We want the thickness of a film with (10-10) faces at which the mean nearest-neighbour distance of CdS (wurtzite) comes to 2.4525 Å, give or take 0.0020 Å, and we are finding it with PET-MAD-S 1.6 in UPET 0.3.1. For now, the set of settings we can run is limited to 3.6, 7.3, 10.9 and 14.6 Å.

First up is the run at 10.9 Å, which gives 2.4830 Å. Too high so far. To see which way the value moves, we ran a second point at 3.6 Å and got 2.4536 Å. This is close enough to the target of 2.4525 Å, and we stop after two runs.